The question was at which biaxial strain in the (0001) plane the volume per atom of ScGe2SbTe5 (P3m1) comes to 28.5 Å³, within 0.1 Å³. We answered it with rev-vdW-DF2 calculations in VASP. The accessible settings are restricted to -3, -2, -1 and 0 %.

At 0 %, the first calculation gave 29.2 Å³. So far the result is too high. It is known that stretching a crystal usually gives it more volume. The search therefore moves to -2 %. There the value is 28.4 Å³. This meets the tolerance. In total, the search required two runs.